Matching a wanted volume per atom across crystals of space group C222

Among 12 crystals of space group C222, we look for one with a volume per atom of 25.295 Å³, to within 0.500 Å³. Candidates are calculated one after another with PBE in CP2K.

Each candidate comes with its mean atomic mass, which is already known:

\begin{tabular}{lr}
\hline
candidate & mean atomic mass (u) \\
\hline
HfGe2SnO8 & 48 \\
Ga3AsP2 & 58 \\
TiV2WGe8 & 76 \\
Ti2WMoSi8 & 50 \\
Al8NiCuIr2 & 60 \\
Zr2GeO6 & 39 \\
ScGe2Sb3Te4Se4 & 99 \\
Al8NiRhIr2 & 63 \\
Zr2WMoSi8 & 57 \\
Ta2WSi6 & 79 \\
AuPtSn8 & 134 \\
PdPtSn8 & 125 \\
\hline
\end{tabular}

Guide for the search: in earlier results for crystals of space group C222, a higher mean atomic mass mostly came with a larger volume per atom.

For the first candidate, TiV2WGe8, the result is 15.604 Å³.

This is too low, so the next candidate has a higher mean atomic mass: PdPtSn8, at 125 u. It gives 25.414 Å³.

That meets the tolerance. The search ends here after two runs.